Runs with PBEsol in VASP 6.6.1 were used to locate the biaxial strain in the (100) plane at which the electronic permittivity of SiO2 (Ama2) equals 2.23 to within 0.01. We can run the calculations at -2, -1, 0, +1 and +2 % and at no other setting.

I started at -2 %, which gives 2.25. The opening run was at the limit of the settings and gave too high a value. All other settings are therefore on the same side, and -1 % came next. It returned 2.23. With this result inside the tolerance, the search is complete after two runs.